Screening crystals of space group P4mm for minimum direct gap

Which of 14 crystals of space group P4mm has a minimum direct gap of 2.29 eV, within 0.06 eV? The minimum direct gap is calculated with rVV10 in VASP, one candidate at a time.

Below is the volume per atom of each candidate, taken from earlier calculations.

```
candidate  volume per atom (Å³)
ZrSnPb2O6                  14.7
PbTiO3                     13.5
SnPbO2                     19.6
CdSnO2                     18.0
Ca2TiSnO6                  13.7
MgSnO2                     18.0
MgSn3O4                    18.2
ZnPbO2                     16.6
ZrHfPb2O6                  14.8
In2CdSnO4                  18.2
MgGe2SnO4                  16.1
PbZrO3                     15.0
GeSnO2                     16.8
TiSnPb2O6                  14.5
```

Earlier data on crystals of space group P4mm show that the minimum direct gap is mostly smaller where the volume per atom is larger. This holds for crystals of space group P4mm and directs the search. The first candidate is CdSnO2, with a minimum direct gap of 1.19 eV. The result falls short of the target. TiSnPb2O6, whose volume per atom is smaller at 14.5 Å³, follows and gives 2.30 eV. The crystal matches the target of 2.29 eV. The search ends after two runs.